Finding the biaxial strain in its plane that gives HfWTe4 (single layer) the wanted work function

We're searching for the biaxial strain in its plane that gives HfWTe4 (single layer) a work function of 5.035 eV, plus or minus 0.004 eV, by running PBE in VASP at several settings. Runs exist for 0, +0.5, +1 and +1.5 %. Those are the only settings we can pick from.

So first we try +1 %. That gives 5.066 eV.

The result is too high. To find out which direction helps, we make a second run at +0.5 %, which comes out at 5.036 eV. That meets the target: at +0.5 % we get 5.036 eV, after two runs in total.